The question here is which of 11 crystals that contain indium has a bulk modulus of 163 GPa, within 5 GPa. The bulk modulus is calculated for one candidate at a time with MACE-MPA-0 in MACE.

The table below lists the formation energy of each candidate, taken from earlier calculations.

| candidate | structure | formation energy (eV/atom) |
|---|---|---|
| AlIn2AsN2 | Imm2 | -0.2692 |
| GaInCu2O4 | P2/m | -1.3475 |
| Na5In3O4 | I4/mmm | -1.0281 |
| La2ScInO6 | P4/mmm | -2.9254 |
| InAgSn2 | P-6m2 | 0.0557 |
| ScIn3O6 | Pc | -2.1698 |
| Ga2In2Sb3P | Cm | -0.1439 |
| Sc2InPd | F-43m | -0.4822 |
| Al3In3Co2Au2 | Pm | -0.1861 |
| Y2GaInO6 | P-6m2 | -2.7856 |
| InCuSn2 | P4/mmm | 0.2024 |

Among crystals that contain indium, a higher formation energy has mostly gone with a lower bulk modulus in earlier results, and the choice of candidates follows this.

A first calculation for GaInCu2O4 yields 129 GPa.

Next comes ScIn3O6, chosen for its lower formation energy of -2.1698 eV/atom because the last result was too low, and it yields 161 GPa.

Since the result is close enough to the target of 163 GPa, this is the crystal sought, found after two runs.